Candidates: 15 crystals that contain hafnium. Wanted: a bulk modulus of 138.8 GPa, tolerance 5.0 GPa. The bulk modulus is computed candidate by candidate with PET-OMat-S in UPET. The mean nearest-neighbour distance of each candidate is known from earlier calculations. The table below lists them.

| candidate | structure | mean nearest-neighbour distance (Å) |
|---|---|---|
| Hf4CdPt | C2/m | 2.942 |
| Zr3HfSi3Ge | Pm | 2.624 |
| HfVSi8C10 | Cm | 1.907 |
| HfNb5B4 | P4/m | 2.235 |
| HfTiGa4 | Pmmm | 2.640 |
| Hf2VCN2 | P3m1 | 2.181 |
| HfSiO4 | Cmmm | 1.861 |
| HfTi3CN3 | Amm2 | 2.155 |
| Li2HfWO6 | R3 | 1.972 |
| HfSnO4 | Cmmm | 2.092 |
| ZrHf3Ti2N6 | C2/m | 2.206 |
| Hf2TiCN2 | P3m1 | 2.214 |
| HfFePd6 | P4/mmm | 2.763 |
| Hf3MoSi4 | Pm | 2.555 |
| Hf2Ta3 | C2/m | 2.878 |

For crystals that contain hafnium, earlier results link mean nearest-neighbour distance and bulk modulus. A larger mean nearest-neighbour distance mostly means a lower bulk modulus. The next candidate is chosen on that basis. The first candidate is HfTiGa4. Its bulk modulus comes out as 92.6 GPa. Too low. So the next pick has a smaller mean nearest-neighbour distance. HfNb5B4, with 2.235 Å, gives 226.8 GPa. By a straight line through the last two points, the target lies at a mean nearest-neighbour distance of about 2.501 Å. The next pick is Hf3MoSi4 (2.555 Å), which gives 160.4 GPa. A straight line through the last two results puts the target at a mean nearest-neighbour distance of about 2.659 Å. Zr3HfSi3Ge comes nearest among those left, at 2.624 Å. It gives 135.7 GPa. The target was 138.8 GPa. This crystal meets it. No further candidates are needed.